Selecting among crystals of three elements by band gap

Which of 12 crystals of three elements has a band gap of 3.4 eV, within 0.1 eV? To answer this, the candidates are calculated one at a time with HSE06@PBE in GPAW. The structures used here come from an earlier relaxation with PBEsol.

The following table gives the mean atomic mass of every candidate. This property is known in advance.

| candidate | structure | mean atomic mass (u) |
|---|---|---|
| Rb2PbO2 | P2_12_12_1 | 82 |
| CsBiF6 | R-3 | 57 |
| Zn3CdSe4 | Pm | 78 |
| Mg2AsI | P3m1 | 63 |
| ZnPbTe2 | P-4m2 | 132 |
| KBiO2 | R-3m | 70 |
| Na3BrCl2 | P-3m1 | 37 |
| Ca4SeS3 | Pm-3m | 42 |
| Al5In3P8 | Cm | 45 |
| Li7TaO6 | R3 | 23 |
| Hf3Sn3N8 | Imm2 | 72 |
| K2BaS2 | P-3m1 | 56 |

Among crystals of three elements, the mean atomic mass and the band gap mostly move in opposite directions. So a higher mean atomic mass points to a smaller band gap. This guides the next choice.

Mg2AsI is the first candidate. Its band gap is 2.4 eV.

This lies below the target. A crystal with a lower mean atomic mass is tried next: Al5In3P8, at 45 u. The result is 2.2 eV.

The result for Al5In3P8 moved away from the target. This goes against the rule of thumb. So the mean atomic mass is not all that counts. The search goes on. Since the result falls short of the target, the search turns to Li7TaO6, whose mean atomic mass is lower, at 23 u. Its result is 6.4 eV.

A linear estimate from the last two results places the target near a mean atomic mass of 39 u. The closest remaining candidate is Na3BrCl2 (37 u). It gives 5.5 eV.

The result is too high. The next candidate is Ca4SeS3, with a higher mean atomic mass of 42 u. It gives 3.4 eV.

This crystal is the one sought. The search took five runs.